Among 10 point defects in crystals that contain molybdenum, one with a change in volume per atom of 3.32 % is wanted. Results within 0.10 % count as a match. The change in volume per atom comes from rev-vdW-DF2 calculations in VASP, done for one candidate after another.

Earlier calculations give the distance to the site's neighbours for every candidate. We collect them in the following table.

```
candidate   crystal structure                      defect  mean distance to neighbours (Å)
WMoTe4                  P-3m1                      25% Bi                             3.17
WMoTe2Se2                  Pm                     12.5% I                             2.82
TaMoSe4                 P-6m2  In-doped, cell of 24 atoms                             2.72
Mo2Te3Se                P-6m2  Cl-doped, cell of 36 atoms                             2.56
TaMoSe3S                 P3m1  Br-doped, cell of 24 atoms                             2.63
Ti2TaMoSe8               Pmm2  Hf-doped, cell of 24 atoms                             2.64
Mo4Te7S                  P3m1  Sn-doped, cell of 36 atoms                             2.87
WMoTe2SeS                P3m1   P-doped, cell of 24 atoms                             2.41
W3MoTe8                  Imm2                    12.5% Bi                             2.90
W2Mo2Se7S                P3m1  Ta-doped, cell of 36 atoms                             2.58
```

The choice of candidate follows earlier results. For point defects in crystals that contain molybdenum, the distance to the site's neighbours and the change in volume per atom mostly rise together.

1. First, Ta-doped W2Mo2Se7S is calculated. The result is 0.49 %.
2. Since the value is too low, the search moves to a larger distance to the site's neighbours. The next candidate is W3MoTe8 with 12.5% Bi, with 2.90 Å. It gives 0.45 %.
3. The result for W3MoTe8 with 12.5% Bi moved away from the target, against the rule of thumb. So the distance to the site's neighbours is not all that counts. The search continues. Since the value is too low, the search moves to a larger distance to the site's neighbours. The next candidate is WMoTe4 with 25% Bi, with 3.17 Å. It gives 3.22 %.

The target of 3.32 % is met within the tolerance. The search over crystals took three runs.